This page tracks a search: what pressure brings the density of InCuO2 (P4mm) to 6.885 g/cm³, to within 0.100 g/cm³? The calculations use PBE in GPAW. The workflow accepts only 0, 4, 8, 12 and 16 GPa as settings, so the answer has to come from this list.

The first run, at 0 GPa, gives 6.532 g/cm³. So far the result is too low. We know that pressure raises the density, so the next run uses 4 GPa and gives 7.179 g/cm³. No setting reaches 6.885 g/cm³ within the tolerance. The target lies between the results for 0 GPa and 4 GPa, but neither comes close enough. The closest is 4 GPa, with 7.179 g/cm³. A straight line between the two results reaches 6.885 g/cm³ at about 2.2 GPa.